I sought the thickness of a film with (11-20) faces at which the electron affinity of In2SbP (P3m1) reaches 3.58 eV within 0.04 eV, using r2SCAN calculations in the unnamed code. I took the crystal structures from earlier relaxations performed with PBE. Calculations can be carried out only at the following settings: 4.4, 8.9, 13.3 and 17.8 Å.

The first run, at 17.8 Å, gave 4.30 eV. Starting from an extreme setting gave a value that was too high. With every remaining setting on one side, 8.9 Å was tried next, and the result was 3.90 eV. The last step moved in the right direction but not far enough, so I went on to 4.4 Å, which gave 3.58 eV. This is close enough to 3.58 eV to fall within the tolerance, so no further runs were needed.